Among 14 crystals of space group P2_1/c, we search for one with a volume per atom of 12.278 Å³, within 0.400 Å³, calculating each candidate in turn with PBEsol in the unnamed code.

The following table gives the known mean atomic mass of each candidate.

```
candidate  mean atomic mass (u)
MgAlPO5                    20.3
PtI2                      149.6
MgSiO3                     20.1
TiSe2                      68.6
RhP2                       55.0
ScAl2BiO6                  40.4
ZrSnO4                     45.7
CoAs2                      69.6
I2O5                       47.7
RhSb2                     115.5
Ca2SnO4                    37.6
Na2PdF4                    32.6
HfTiPb2O6                  73.7
NiPtGe2                    99.8
```

For crystals of space group P2_1/c, earlier results link the two properties: where the mean atomic mass is higher, the volume per atom is mostly larger too. That pattern steers the search.

We begin with HfTiPb2O6, which gives 12.867 Å³. That is too high, so we pick a crystal with a lower mean atomic mass: CoAs2, with 69.6 u. It gives 15.008 Å³. The value for CoAs2 moves the wrong way. Other factors besides the mean atomic mass are at work, so we keep searching. Since the value lies above the target, we choose RhP2 for its lower mean atomic mass, 55.0 u. Its result is 14.802 Å³. To bring the value down, we try ScAl2BiO6, with a mean atomic mass of 40.4 u, which is lower. It returns 11.865 Å³. A straight line through the last two results puts the target at a mean atomic mass of about 42.5 u. Of the remaining candidates, ZrSnO4 comes nearest with 45.7 u, and it gives 12.480 Å³. With that, the search finds its crystal and ends.